### A wanted maximum atomic spin moment among crystals that contain palladium: search notes

I look among 10 crystals that contain palladium for one with a maximum atomic spin moment of 3.826 μB, to within 0.070 μB. Each candidate is calculated in turn with vdW-DF in SIESTA 5.4.2. The structures were relaxed beforehand with PBEsol, not with the method used here. Earlier calculations give the following density of states near the Fermi level for the candidates:

```
candidate           DOS within 0.2 eV of the Fermi level (states/eV per atom)
Fe3Pd (Cu3Au type)                                                      1.066
MnFeNi3Pd3 (Pmm2)                                                       0.694
CoPd (P4/mmm)                                                           1.229
CoPd (Pmma)                                                             1.101
FeNi3Pd2 (P4mm)                                                         1.330
Ni2Pd (C2/c)                                                            1.586
Fe4Co2NiPd (P4mm)                                                       0.923
MnFePd6 (P4/mmm)                                                        0.677
Co2Pd (Immm)                                                            1.107
Co2NiPd (P2_1/m)                                                        0.952
```

Earlier results for crystals that contain palladium show that those with a higher density of states near the Fermi level mostly have a smaller maximum atomic spin moment. I use this to choose the next candidate.

1. First candidate: FeNi3Pd2. Its maximum atomic spin moment comes out as 2.823 μB.
2. Since the value is too low, I pick Fe3Pd, whose density of states near the Fermi level is lower at 1.066 states/eV per atom. Result: 2.694 μB.
3. Against the rule of thumb, Fe3Pd takes me further from the target. The density of states near the Fermi level alone does not decide it, and I go on. Since the value is too low, I pick MnFeNi3Pd3, whose density of states near the Fermi level is lower at 0.694 states/eV per atom. Result: 3.556 μB.
4. Below target, so I go to MnFePd6, with a lower density of states near the Fermi level of 0.677 states/eV per atom, and get 3.811 μB.

This is the crystal sought. Search finished after four runs.